Selecting by band gap among films that contain indium

Among 14 films that contain indium, I wanted to find one with a band gap of 1.305 eV, allowing 0.080 eV. Rather than calculating all of them, I computed the band gap with r2SCAN in the unnamed plane-wave code for one candidate after another.

Earlier calculations provide the mean nearest-neighbour distance of every candidate, and I collect them here.

| candidate | crystal structure | film | mean nearest-neighbour distance (Å) |
|---|---|---|---|
| Al2InN3(11-20) | P3m1 | 4.9 Å | 1.8660 |
| Ca2InN(001) | Cmcm | 5.0 Å | 2.4534 |
| Al2Ga3InSb6(10-10) | P31m | 19.7 Å | 2.6629 |
| InAgSe2(110) | I-42d | 12.9 Å | 2.5830 |
| InCu3O2(0001) | R-3m | 13.0 Å | 1.9290 |
| InN(11-20) | wurtzite | 9.0 Å | 2.1172 |
| Sc4AlInN6(010) | C2/m | 9.4 Å | 2.0656 |
| Ga2InAs2P(11-20) | P3m1 | 4.1 Å | 2.3844 |
| Hf2InPt2Sb(110) | I-42d | 8.9 Å | 2.6826 |
| YSc2InN4(100) | I-4m2 | 11.6 Å | 2.2303 |
| In2MoO6(001) | P4_2/mnm | 19.3 Å | 1.9617 |
| Ga3InPt2(001) | – | 8 Å, In at the surface | 2.5973 |
| MgAlInO4(11-20) | R3m | 6.6 Å | 1.9012 |
| InSn(010) | Cmme | 6.9 Å | 3.1785 |

Earlier results for films that contain indium show that those with a larger mean nearest-neighbour distance mostly have a smaller band gap. I use this to guide the choice of the next candidate.

The first candidate is Al2Ga3InSb6(10-10), with a band gap of 0.866 eV.

Since the value falls short of the target, the next candidate should have a smaller mean nearest-neighbour distance. I chose Ca2InN(001) (2.4534 Å) and obtained 0.000 eV.

Contrary to expectation, Ca2InN(001) moves the result away from the target. The mean nearest-neighbour distance is thus only a partial guide, but I keep to the search. Since the value falls short of the target, the next candidate should have a smaller mean nearest-neighbour distance. I chose MgAlInO4(11-20) (1.9012 Å) and obtained 2.444 eV.

From the last two results, a linear estimate gives a mean nearest-neighbour distance of about 2.1585 Å for the target. The candidate left with the closest mean nearest-neighbour distance is InN(11-20) (2.1172 Å), and it gives 0.564 eV.

A linear estimate from the last two results places the target near a mean nearest-neighbour distance of 2.0321 Å. The closest remaining candidate is Sc4AlInN6(010) (2.0656 Å), which gives 1.345 eV.

I stop here, since this crystal meets the target of 1.305 eV.